For Al3Ga2BN6 (P31m), the biaxial strain in the (0001) plane is sought at which the mean nearest-neighbour distance equals 1.7832 Å within a tolerance of 0.0020 Å. The mean nearest-neighbour distance is calculated with PBEsol using VASP. Calculations are available only at -2, -1, 0, +1 and +2 %.

At -1 %, the starting point, the calculation gives 1.7621 Å. Stretching a crystal usually moves its atoms apart, as is known. As the value so far is too low, the search continues with 0 %, which produces 1.7707 Å. The last two results, joined by a straight line, point to about +1.5 %. The nearest available setting is used, at +1 %, and gives 1.7789 Å. Since the previous step went the right way but fell short, the next setting lies further on, at +2 %. It gives 1.7872 Å. No available setting meets the target. The results for the adjacent settings +1 % and +2 % bracket 1.7832 Å, yet both fall outside the tolerance. The nearest result is that of +2 %, namely 1.7872 Å, and a straight line between the two results reaches the target at roughly +1.5 %.